# Finding the share of Br replaced by I at which CsPbBr3 (Pnma) has the desired formation energy

Calculations with r2SCAN, run in VASP 6.6.1, are used to find the share of Br replaced by I that gives CsPbBr3 (Pnma) a formation energy of -1.620 eV/atom within 0.010 eV/atom. Runs can be carried out at the following settings only: 0, 33.3, 50, 75 and 100 %.

The search begins at 100 %, with a result of -1.354 eV/atom.

Since the first run was made at an extreme setting and returned a value that was too high, the search can continue in one direction only. The next run used 75 % and gave -1.412 eV/atom.

The change was in the right direction but too small. A run further on, at 50 %, gives -1.473 eV/atom.

Moving in the same direction, the next run is made at 33.3 %, since the last step fell short. The result is -1.519 eV/atom.

The last step did not go far enough. Continuing to 0 % gives -1.617 eV/atom.

This is within the tolerance, and the search ends here.